The task is to identify which of 11 crystals of space group Cmmm has a volume per atom of 16.3 Å³ within 0.6 Å³. Candidates are calculated one after another with PBE, using VASP.

The table below summarizes the mean atomic mass of each candidate, which does not need to be calculated.

| candidate | mean atomic mass (u) |
|---|---|
| CaSi2N2 | 24.9 |
| KNb3O | 66.8 |
| Al3BSb2 | 55.9 |
| NbTeS4 | 58.1 |
| Al2ClF | 27.1 |
| Ga2PN | 46.1 |
| ZrAl3N4 | 28.5 |
| TiH4 | 10.4 |
| GaOs4 | 166.1 |
| Si3Ge | 39.2 |
| Ge2Sb2Se | 93.6 |

For crystals of space group Cmmm, a higher mean atomic mass has been found in earlier results to go mostly with a larger volume per atom, and the selection was guided accordingly.

The first candidate is KNb3O, for which a volume per atom of 26.0 Å³ is obtained. A crystal with a lower mean atomic mass is required because the result lies above the target. TiH4, with a mean atomic mass of 10.4 u, is calculated next and gives 6.8 Å³. A linear estimate from the two most recent results points to a mean atomic mass of about 38.3 u. The nearest remaining candidate is Si3Ge, with 39.2 u, for which 16.1 Å³ is obtained. This crystal is thus the one sought, and no further candidates were calculated. In total, three runs were made.